One of 11 bismuth-doped crystals is to be found whose change in volume per atom is 7.292 %, to within 0.300 %. PET-OMat-S calculations in UPET treat one candidate at a time. Each candidate's distance to the site's neighbours, as found in earlier calculations, is given in the table.

| candidate | crystal structure | defect | mean distance to neighbours (Å) |
|---|---|---|---|
| TiVO4 | P-42_1m | Bi-doped, cell of 24 atoms | 2.278 |
| Si7Sn | R3m | Bi-doped, cell of 32 atoms | 2.656 |
| HfTaCN | Cm | Bi-doped, cell of 24 atoms | 2.444 |
| InP | zinc blende | Bi-doped, cell of 32 atoms | 2.779 |
| ZrHfSi2O8 | I-4m2 | Bi-doped, cell of 36 atoms | 2.085 |
| Si2Ge3Sn | I-4m2 | Bi-doped, cell of 30 atoms | 2.747 |
| CoS | NiAs type | Bi-doped, cell of 36 atoms | 2.696 |
| Ta6Ni16Si7 | Fm-3m | Bi-doped, cell of 29 atoms | 2.459 |
| GeSn2Te2Se | P3m1 | Bi-doped, cell of 24 atoms | 2.877 |
| Si2GeC | P3m1 | Bi-doped, cell of 36 atoms | 2.590 |
| HfTiN2 | P4/mmm | Bi-doped, cell of 32 atoms | 2.339 |

The choice uses a trend from earlier results for bismuth-doped crystals: where the distance to the site's neighbours is larger, the change in volume per atom is mostly smaller.

Starting with Bi-doped InP, the calculation gives 1.809 %.

The value falls short of the target, so the choice moves to a smaller distance to the site's neighbours. Bi-doped TiVO4 (2.278 Å) gives 7.422 %.

This is the crystal sought, and the search stops here after two runs.